The question is which of 14 crystals of space group P-43m has a Debye temperature of 589.7 K, within 20.0 K. I calculated the Debye temperature with PET-OMAD-S in UPET, one candidate at a time. The mean atomic mass is already known for every candidate:

```
candidate,mean atomic mass (u)
Y3ScPt4Sb4,131.59
Cu3AgI4,100.76
Al4SbP3,40.33
KNa7Se4,42.99
Mg4Ag3AuSb4,92.07
InB3P4,33.89
GaB3As4,50.23
Ge5Sn3,89.91
Li4Al4Si3Ge,24.38
GaB3P4,28.26
Mg4SnN4,30.22
Al3InP4,39.96
Mg4HfN4,36.86
GaB3N4,19.77
```

What helps here is that, in earlier results for crystals of space group P-43m, a higher mean atomic mass has mostly come with a lower Debye temperature. So the mean atomic mass can guide which one to check.

GaB3As4 comes first, at 498.2 K.

That's too low, so next is a crystal with a lower mean atomic mass: Al3InP4, at 39.96 u. It gives 416.9 K.

Al3InP4 went in the opposite direction to what the mean atomic mass suggested, so the mean atomic mass is only a rough guide. Since the result is below the target, I picked a crystal with a lower mean atomic mass, GaB3N4 with 19.77 u, and got 1201.5 K.

A straight line through the last two results puts the target at a mean atomic mass of about 35.51 u. Of the candidates left, Mg4HfN4 is closest (36.86 u), and it gives 547.9 K.

From the last two results, a linear estimate gives a mean atomic mass of about 35.77 u. Of the remaining crystals, InB3P4 is nearest with 33.89 u. Its result is 580.2 K.

It's within the tolerance, so this is the one. Total: five runs.